Using GPAW with SCAN, runs at several values of the biaxial strain in the (0001) plane are made until the mean nearest-neighbour distance of SiGe (P-3m1) is within 0.001 Å of 2.405 Å. Runs are available only at the following settings: 0, +1, +2 and +3 %.

The first calculation is done at 0 % and comes out at 2.394 Å.

At this point the value is too low. We know that stretching a crystal usually moves its atoms apart. Following that, the next choice is +2 %, and the result is 2.416 Å.

From a straight line through the two latest results, the target should be reached at roughly +1.0 %. At +1 %, the nearest setting available, the result is 2.404 Å.

This result is close enough to the target of 2.405 Å, and the search stops after three runs.